Using PBE in CP2K, we search for the pressure at which the lattice parameter c of TiSi2O6 (C2) comes to 5.543 Å, allowing a deviation of 0.020 Å. The setting must come from the list 0, 2.5, 5, 7.5 and 10 GPa, as these are the only values at which a run is possible.

At 0 GPa, the starting point, the calculation yields 5.717 Å. So far the value is too high. Given that pressure usually shortens the lattice parameters, the search turns to 5 GPa, where the calculation yields 5.462 Å. A straight line through the last two runs reaches the target at about 3.4 GPa. The nearest available setting is 2.5 GPa, and it gives 5.552 Å. With this value inside the tolerance, the search stops. It takes three runs in all.

All runs from the preceding discussion appear in the table below in the order of their execution.

```
pressure (GPa)  c (Å)
0               5.717
5               5.462
2.5             5.552
```